### Adjusting the biaxial strain in the (001) plane to set the mean nearest-neighbour distance of Sc3TaO7 (C222_1)

In this section, the biaxial strain in the (001) plane was sought at which the mean nearest-neighbour distance of Sc3TaO7 (C222_1) reached 2.032 Å to within 0.001 Å. The runs were made with MACE-MPA-0 in MACE. Calculations could be performed at -2, -1, 0, +1 and +2 %, and at these settings alone.

The first run, at 0 %, gave 2.029 Å.

The value obtained so far was too low. Since stretching a crystal usually moves its atoms apart, the next run used +1 %, which gave 2.032 Å.

It fell within the tolerance, so the search stopped at this point.